For Al2GaN3 (P3m1), the strain along [0001] under uniaxial stress is varied until the band gap equals 2.968 eV within 0.010 eV. Each run uses PBE+D3 in CP2K 2026.2. The crystal structures were relaxed beforehand with PBEsol. For this search, runs are limited to 0, +1, +2 and +3 %.

Starting point: +2 %, with a result of 2.789 eV. The value is too low. With a single run the direction is unknown, so a second run follows at +1 %, giving 2.885 eV.

A straight line through the two latest results gives about +0.1 %. The nearest setting that can be used is 0 %. It gives 2.975 eV. This is within the tolerance of the target, and the search stops after three runs.